## Matching a target band gap within a set of crystals that contain gallium

Which of 13 crystals that contain gallium has a band gap of 4.9 eV, within 0.2 eV? To find out, we calculate the band gap for one candidate after another with HSE06 in VASP. The crystal structures used here had been relaxed beforehand with PBEsol. The following table lists the mean atomic mass of all candidates, which is already available.

```json
[
  {"candidate": "ScAl4GaN6 (Cm)", "mean atomic mass (u)": 25.55},
  {"candidate": "GaInB2N4 (I-4)", "mean atomic mass (u)": 32.77},
  {"candidate": "GaIn3Cu4O8 (P2/m)", "mean atomic mass (u)": 49.77},
  {"candidate": "Ga2InSbP2 (I-4m2)", "mean atomic mass (u)": 73.00},
  {"candidate": "Li2AlGaTe4 (I-4)", "mean atomic mass (u)": 77.62},
  {"candidate": "Y6GaInC2 (Fm-3m)", "mean atomic mass (u)": 74.20},
  {"candidate": "YGaN2 (P-3m1)", "mean atomic mass (u)": 46.66},
  {"candidate": "GaCuO2 (P6_3/mmc)", "mean atomic mass (u)": 41.32},
  {"candidate": "ScGaHgO4 (R3m)", "mean atomic mass (u)": 54.18},
  {"candidate": "GaAg2BTeSe3 (P1)", "mean atomic mass (u)": 82.60},
  {"candidate": "YAl2GaN4 (P-42m)", "mean atomic mass (u)": 33.58},
  {"candidate": "Ga2BAs3 (P3m1)", "mean atomic mass (u)": 62.50},
  {"candidate": "ScGaP2O8 (P-4)", "mean atomic mass (u)": 25.38}
]
```

For crystals that contain gallium, earlier results suggest that the mean atomic mass and the band gap mostly move in opposite directions, so those with a higher mean atomic mass tend to have a smaller band gap. This guides the choice.

For YAl2GaN4, the first candidate, the calculation yields 3.1 eV.

Below target. The next choice is ScAl4GaN6, with a lower mean atomic mass of 25.55 u. Its result is 4.8 eV.

This crystal meets the tolerance, and the search closes after two runs.